The task is to find, among 8 crystals of two elements, one with a band gap of 0.6 eV ± 0.1 eV. The candidates are calculated one after another with r2SCAN-L in VASP. All calculations used structures previously relaxed with r2SCAN+rVV10. The mean atomic mass of each candidate is known beforehand. The values are:

| candidate | mean atomic mass (u) |
|---|---|
| BN (R3m) | 12.4 |
| BP (Fmm2) | 20.9 |
| PbS (P6_3mc) | 119.6 |
| CO2 (rutile) | 14.7 |
| GeSe (Pnma) | 75.8 |
| GeS (Pnma) | 52.3 |
| BN (Fmm2) | 12.4 |
| MoTe2 (P6_3/mmc) | 117.0 |

For crystals of two elements, earlier results suggest that a higher mean atomic mass usually comes with a smaller band gap, so the choice follows that trend.

The calculation for MoTe2, the first candidate, gives a band gap of 0.8 eV. A candidate with a higher mean atomic mass should bring the value down. The next one is PbS, whose mean atomic mass is 119.6 u, and it gives 0.6 eV. This matches the target of 0.6 eV within the tolerance. The crystal sought has been found.